Here is how I searched 14 crystals that contain manganese for a maximum zone-centre phonon frequency without LO shift of 742.0 cm⁻¹, to within 20.0 cm⁻¹. Each candidate was calculated separately with PET-OMat-S in UPET 0.3.1. For guidance I used the known mean atomic mass of each candidate, given in this table.

| candidate | structure | mean atomic mass (u) |
|---|---|---|
| MnFeCo2Ni4 | C2/m | 57.9 |
| MnFeCo3Pt3 | R-3m | 109.1 |
| MnCo2RuGe2 | P-3m1 | 69.9 |
| MnNi | CsCl type | 56.8 |
| Mn5Fe5Si2B4 | Cm | 40.8 |
| TiNbMn2O8 | Cmmm | 31.6 |
| MnGa2O4 | spinel | 36.9 |
| MnAgO2 | P6_3/mmc | 48.7 |
| MnN | zinc blende | 34.5 |
| MnCoB2 | Amm2 | 33.9 |
| V3Mn3Sn2 | P-6m2 | 69.4 |
| MnFeH2O4 | Pmc2_1 | 22.1 |
| LuScMn2O6 | P-3m1 | 42.6 |
| MnCo6O8 | Fm-3m | 35.8 |

For crystals that contain manganese, previous results suggest that a higher mean atomic mass tends to mean a lower maximum zone-centre phonon frequency without LO shift, and I picked candidates accordingly.

The first crystal I calculated was MnFeCo2Ni4, which gave 299.8 cm⁻¹.

As the last result was too low, the search moved to a lower mean atomic mass and took LuScMn2O6 (42.6 u), giving 725.9 cm⁻¹.

So this one fits, and I did not need to look further.